# Adjusting the pressure to reach a wanted minimum direct gap in MgF2 (Pa-3)

We want the pressure at which MgF2 (Pa-3) has a minimum direct gap of 8.3 eV. A deviation of up to 0.1 eV is acceptable. The calculations use r2SCAN in GPAW 26.7.0. Runs are possible only at the settings 0, 5, 10 and 20 GPa.

A first calculation at 0 GPa yields 8.0 eV.

A first result below the target at the outermost setting leaves only one direction open. The search therefore turns to 10 GPa and finds 8.6 eV.

We draw a straight line through the last two results. It meets the target near 5.0 GPa. We run at 5 GPa, the closest setting, and get 8.3 eV.

This is within the tolerance. The search ends here.